Among 10 crystals that contain lead, one with a band gap of 0.6 eV, within 0.1 eV, is to be found. Candidates are calculated one at a time with vdW-DF in SIESTA 5.4.2. Structures were relaxed beforehand with PBEsol, not with the method used here. Listed below is the mean atomic mass of each candidate, known beforehand.

```
candidate   structure  mean atomic mass (u)
Pb5Te2Se3        C2/m                 152.8
YVPb2O6          Amm2                  65.0
HfTiPb2O6       Fm-3m                  73.7
YNbPb2O6         Amm2                  69.2
ZrHf2Pb3O9     P4/mmm                  80.9
LaNbPb2O6        Amm2                  74.2
ScNbPb2O6        Amm2                  64.8
NbPb2BiO6        Amm2                  81.2
Ba2ZrPbO6      P4/mmm                  66.9
Zn4PbSe5       I4/mmm                  86.4
```

Among crystals that contain lead, a higher mean atomic mass has mostly gone with a smaller band gap in earlier results. The choice is guided by this.

For HfTiPb2O6, taken first, the band gap is 2.5 eV. Since the last value exceeds the target, a candidate with a higher mean atomic mass is chosen. Pb5Te2Se3 (152.8 u) gives 0.6 eV. This crystal meets the target. The search was completed in two runs.